Our aim is to tune the biaxial strain in the (010) plane until the mean nearest-neighbour distance of ZrHfW2P4 (Pmm2) equals 2.5070 Å within 0.0010 Å, with every step computed using PBE in GPAW 26.7.0. For this question we are restricted to runs at -2.25, -1.5, -0.75 and 0 %.

At 0 %, the initial run gives a value of 2.5137 Å. The result up to this point is too high. It is known that stretching a crystal usually moves its atoms apart, so the setting has to be shifted accordingly, and with −1.5 % the calculation gives 2.5002 Å.

A linear estimate from the last two runs places the target at roughly −0.74 %, so the next run is at the nearest available setting, −0.75 %. It gives 2.5068 Å. After three runs, the setting −0.75 % gives 2.5068 Å, which satisfies the target of 2.5070 Å.